At what biaxial strain in the (0001) plane does the Fermi velocity of VCrBi2 (P-3m1) come to 2.21 ×10⁵ m/s (within 0.01 ×10⁵ m/s)? To find out, we ran PBEsol calculations in VASP. Only a fixed set of settings is available for runs, namely -0.8, 0, +0.8 and +1.6 %.

The first result, at 0 %, is 2.38 ×10⁵ m/s.

That is too high, and from one run we cannot tell which way to go, so the second run is at -0.8 %. It gives 2.47 ×10⁵ m/s.

A linear estimate based on the last two runs lands at about +1.51 %. The run at the nearest setting, +1.6 %, gives 2.20 ×10⁵ m/s.

This is close enough to the target of 2.21 ×10⁵ m/s, which ends the search after three runs.